Finding a crystal with a chosen effective hole mass among crystals of four elements

Among 16 crystals of four elements, one with an effective hole mass of 0.90 mₑ (tolerance 0.08 mₑ) is sought. Each candidate is calculated separately, PBE in VASP.

Each candidate's minimum direct gap is already known from earlier calculations, as listed below.

| candidate | minimum direct gap (eV) |
|---|---|
| KZrAuS3 (Cmcm) | 0.68 |
| Na3ScBr4F2 (I4/mmm) | 3.57 |
| Tl3BiSbCl9 (P3m1) | 2.76 |
| CsRb3H2Br2 (I4/mmm) | 3.00 |
| InTlBrCl (P4mm) | 1.76 |
| Cs2Au2Br5Cl (Fmm2) | 0.82 |
| TiTl2CdTe4 (I-42m) | 1.06 |
| WMoPb2O8 (I-4) | 3.08 |
| ZnCdHgS3 (Cm) | 0.64 |
| ScAl2In2N5 (C2/m) | 2.04 |
| NaSnBr2F (P4/mmm) | 0.64 |
| Y6GaInN8 (C2/m) | 0.96 |
| Hf2InAgO6 (I-42m) | 1.07 |
| CaZrAl2O6 (P4/mmm) | 2.41 |
| BaTiH2S2 (Pmm2) | 0.67 |
| Na2TiPbO4 (I-4m2) | 1.29 |

In earlier results for crystals of four elements, minimum direct gap and effective hole mass mostly rise together: a larger minimum direct gap goes with a larger effective hole mass. The next candidate is chosen on that basis.

Y6GaInN8 is calculated first and gives 0.65 mₑ.

Below target. Next is Na2TiPbO4, with a larger minimum direct gap of 1.29 eV: 0.85 mₑ.

This crystal meets the target within the tolerance. The search stops here.